Which of the crystals that contain aluminium has the wanted shear modulus

Goal: among 9 crystals that contain aluminium, one with a shear modulus of 31.04 GPa, within 4.00 GPa. The shear modulus is calculated per candidate with PBEsol in VASP. Earlier calculations give the formation energy for every candidate. These values are collected in the following table.

| candidate | structure | formation energy (eV/atom) |
|---|---|---|
| Sc2AlInN4 | R3m | −1.2696 |
| AlIn2SbAs2 | I-4m2 | −0.1886 |
| Al2S3 | Cc | −1.0580 |
| Al2GaInB2Sb6 | C2 | 0.2228 |
| Sr2VAlO6 | Fm-3m | −2.9757 |
| Al6SbAs5 | P31m | −0.3655 |
| Al2Ga2InAs5 | Imm2 | −0.3253 |
| ScAlGaN3 | I4mm | −1.1406 |
| AlCuS2 | Pmn2_1 | −0.7477 |

Within crystals that contain aluminium, earlier results show that the shear modulus is mostly lower when the formation energy is higher. Candidates are chosen with this in mind.

For Sc2AlInN4, the first candidate, the calculation gives 134.78 GPa. This is too high, so the next candidate has a higher formation energy: Al2GaInB2Sb6, with 0.2228 eV/atom. It gives 31.26 GPa. Al2GaInB2Sb6 reaches 31.26 GPa, close enough to 31.04 GPa, after two runs.